Locating the biaxial strain in the (001) plane at which Fe3NiSi (P2_13) reaches a set density

For Fe3NiSi (P2_13), we look for the biaxial strain in the (001) plane at which the density equals 7.556 g/cm³ to within 0.020 g/cm³. Each run uses PBEsol in VASP. Only the settings 0, +1.2, +2.4 and +3.6 % can be computed, and the search is restricted to them.

A first run at 0 % yields 7.766 g/cm³.

The value so far is too high. Since stretching a crystal usually lowers its density, the next run moves to +1.2 %. It gives 7.665 g/cm³.

The straight line through the last two results meets the target at roughly +2.5 %. Running at the nearest setting, +2.4 %, gives 7.564 g/cm³.

This is within the tolerance, so the search stops here.

The runs from this report are summarised below in the order they were made.

\begin{tabular}{lr}
\hline
strain (\%) & density (g/cm³) \\
\hline
0 & 7.766 \\
1.2 & 7.665 \\
2.4 & 7.564 \\
\hline
\end{tabular}